### Finding the biaxial strain in its plane that gives HfTeS (single layer) a wanted maximum zone-centre phonon frequency without LO shift

We want the maximum zone-centre phonon frequency without LO shift of HfTeS (single layer) to be 295.27 cm⁻¹, within 1.00 cm⁻¹, and vary the biaxial strain in its plane to get there. The calculations use PBEsol in GPAW. The calculations are limited to -1.2, 0, +1.2 and +2.4 %, and no other settings are possible.

Starting at +1.2 %, the value comes out as 285.76 cm⁻¹.

The result lies below the target. To find the direction, a second point is calculated at +2.4 %. It gives 277.64 cm⁻¹.

Drawing a straight line through the last two points puts the target near -0.2 %. We run at 0 %, the closest setting, and get 294.88 cm⁻¹.

The result falls within the tolerance. No further runs are needed.